There are 10 candidates, all of them crystals of space group C222. We want one with a minimum direct gap of 1.4 eV, accurate to 0.2 eV. The calculations use PBE, run in VASP 6.6.1.

We already know the mean nearest-neighbour distance for every candidate from earlier calculations. They are collected in the following table.

| candidate | mean nearest-neighbour distance (Å) |
|---|---|
| HfSi2O6 | 1.664 |
| Ti2SnO6 | 1.832 |
| ZrHf3O8 | 2.068 |
| Zr2GeO6 | 1.849 |
| TiSi2O6 | 1.650 |
| ZrGe3O8 | 1.931 |
| ZrSi2O6 | 1.667 |
| ZrSi3O8 | 1.818 |
| Si2GeS6 | 2.164 |
| MgZnCd3Te4Se | 2.727 |

For crystals of space group C222, earlier results link the mean nearest-neighbour distance to the minimum direct gap. A larger mean nearest-neighbour distance mostly comes with a smaller minimum direct gap. The search follows this trend.

Step 1: calculate MgZnCd3Te4Se. The result is 0.9 eV. This is too low. So we choose a crystal with a smaller mean nearest-neighbour distance: Si2GeS6, with 2.164 Å. It gives 1.3 eV. The result agrees with the target 1.4 eV within the tolerance. The search ends with this crystal after two runs.